The question here is at which biaxial strain in the (010) plane the band gap of Rb2K3Cl5 (C2/m) reaches 4.84 eV, within 0.02 eV. I answer it with calculations using PBEsol in GPAW. The setup allows runs at -1.2, 0, +1.2 and +2.4 %, with no settings in between or beyond these.

The run at -1.2 % comes out at 5.00 eV. The value from the first run, taken at an end of the range, was too high. The settings left to try all lie on the same side of it. Of these, 0 % is next, with a result of 4.97 eV. Closer, but not there yet. I continue to +1.2 % and get 4.89 eV. The straight line through the two latest points crosses the target at roughly +1.9 %. At +2.4 %, the nearest setting, the value is 4.81 eV. The target of 4.84 eV sits between the results for +1.2 % and +2.4 %, two neighbouring settings, and neither result is close enough. So the search stops here without a match. The closest run is +2.4 %, which gives 4.81 eV. A straight line between the two results would cross the target at about +1.9 %.